Adjusting pressure to obtain a given lattice parameter c for ZrGeO4 (Cmmm)

At which pressure does the lattice parameter c of ZrGeO4 (Cmmm) reach 3.0401 Å, within 0.0009 Å? Calculations with PBEsol in Quantum ESPRESSO 7.5 are used to answer this. Calculations are available at 0, 1.5, 3, 4.5 and 6 GPa and at no other settings.

The first run, at 0 GPa, gives 3.0581 Å. So far the result is too high. It is known that pressure usually shortens the lattice parameters, and this points the search toward 1.5 GPa. The value there is 3.0533 Å. A straight line through the last two runs reaches the target at about 5.6 GPa. The nearest available setting is 6 GPa, which gives 3.0395 Å. Since this falls within the tolerance, the search is complete.